This study searches among 14 crystals that contain oxygen for one with a band gap of 4.5 eV, to within 0.2 eV, calculating candidates one by one with PBE+D3(BJ) in VASP 6.6.1. The geometries of the crystals come from an earlier relaxation with PBEsol.

The mean atomic mass is already known for each candidate and is listed in the following table.

```
candidate        structure  mean atomic mass (u)
SiGeSn2O8             Pmmm                 38.84
AgBiO2                C2/m                 87.21
InCuO2                R-3m                 52.59
CaMgO2                R-3m                 24.10
BeO               P4_2/mnm                 12.51
Li3AlGa2S3O3            P1                 27.62
NaAgO         half-Heusler                 48.95
LaLuAl2O6           P4/nbm                 46.38
GeSnO4              P2_1/c                 42.56
ZnCdSn2O4             Pmm2                 59.90
SiGe3O8                R-3                 31.16
Al4SnO8               C2/m                 27.28
BiSbO4              P2_1/c                 65.79
Na2SnO2         P2_12_12_1                 39.34
```

Previous work on crystals that contain oxygen indicates that a higher mean atomic mass usually accompanies a smaller band gap. This relation helps decide which candidate to try next. For SiGe3O8, the first candidate, the result is 1.7 eV. To raise the value toward the target, we move to a lower mean atomic mass with BeO, whose mean atomic mass is 12.51 u. Its result is 7.3 eV. Joining the last two results with a straight line points to a mean atomic mass of about 21.84 u. Among those still untried, CaMgO2 (24.10 u) is nearest, and its result is 4.5 eV. Its result matches the target of 4.5 eV within the tolerance, so the search stops after three runs with this crystal.